This search looks for the biaxial strain in the (0001) plane that gives Ge2Sn (P-6m2) a mean nearest-neighbour distance of 2.516 Å ± 0.001 Å. The runs are made with GFN1-xTB in tblite. The available settings are limited to -1, 0, +1 and +2 %.

The first run is at 0 % and gives 2.520 Å. So far the value is too high. It is known that stretching a crystal usually moves its atoms apart. This points to -1 % as the next setting. The result is 2.514 Å. Neither -1 % nor 0 % gives a result within the tolerance. They are neighbours, and 2.516 Å lies between their results. The nearest is -1 %, with 2.514 Å. A straight line between the two reaches the target at about -0.7 %.